Search over thickness of a film with (10-10) faces for a target band gap of InP (wurtzite)

At which thickness of a film with (10-10) faces does the band gap of InP (wurtzite) reach 1.7 eV, within 0.1 eV? Calculations with LDA in VASP answer this. Runs are possible only at 3.6, 7.1, 10.7 and 14.3 Å.

The search begins at 14.3 Å, which gives 0.9 eV. The first run used a setting at one end of the range. Its value was too low. Only settings on one side remain. The next run uses 10.7 Å. It gives 1.0 eV. That moved toward the target but stopped short. A run further on, at 7.1 Å, gives 1.2 eV. The direction was right, but the step was too small. The next run is at 3.6 Å and gives 1.7 eV. This matches the target of 1.7 eV within the tolerance. The search stops here.